### Which of the crystals of four elements meets a target mean nearest-neighbour distance?

Using VASP at the r2SCAN level, we calculate the mean nearest-neighbour distance of 13 crystals of four elements one at a time until a value of 1.71 Å, within 0.03 Å, is found. The table below lists the previously known mean atomic mass of each candidate.

| candidate | structure | mean atomic mass (u) |
|---|---|---|
| Ba2InBiO6 | Fm-3m | 69 |
| Ba2TaRuO6 | P4/mmm | 65 |
| Zr2Ag2Si3Ge | P-4m2 | 69 |
| Sr2ScNbO6 | I4/m | 41 |
| Al4AsP2N | R3m | 32 |
| BaHfSb2O8 | P-3m1 | 57 |
| Al3InAs2P2 | Pm | 51 |
| Al2B4P3N3 | C2 | 19 |
| Sc2AlInN4 | Cm | 36 |
| Mn4AlInB4 | Cmmm | 40 |
| GaSbAsP | R3m | 74 |
| AlGa4InAs6 | P3m1 | 73 |
| LuYNi2Sb2 | P-4m2 | 104 |

For crystals of four elements, earlier data suggest that the mean nearest-neighbour distance is mostly larger where the mean atomic mass is higher, which is used to direct the search. Sr2ScNbO6 is calculated first and gives 2.12 Å. As this exceeds the target, a crystal with a lower mean atomic mass is chosen next: Al2B4P3N3, with 19 u, which gives 1.73 Å. The target is reproduced within the tolerance, and this crystal is accordingly selected.